### Matching a target Fermi velocity within crystals with the bcc structure

Using rSCAN in VASP 6.6.1, we calculate the Fermi velocity of 10 crystals with the bcc structure one by one until one comes within 0.4 ×10⁵ m/s of 14.5 ×10⁵ m/s. Earlier calculations give the mean nearest-neighbour distance for each candidate:

| candidate | mean nearest-neighbour distance (Å) |
|---|---|
| Ta | 2.862 |
| In | 3.253 |
| Au | 2.840 |
| Mo | 2.728 |
| Zr | 3.094 |
| Bi | 3.435 |
| Sb | 3.269 |
| Nb | 2.872 |
| Fe | 2.473 |
| Ti | 2.810 |

The choice is guided by a trend seen in earlier results for crystals with the bcc structure: the ones with a larger mean nearest-neighbour distance mostly have a higher Fermi velocity.

Starting with Ta, we get 6.2 ×10⁵ m/s.

Since that falls short, we go for a larger mean nearest-neighbour distance. Sb, with a mean nearest-neighbour distance of 3.269 Å, gives 14.8 ×10⁵ m/s.

This is close enough to the target of 14.5 ×10⁵ m/s, so the search ends with this crystal after two runs.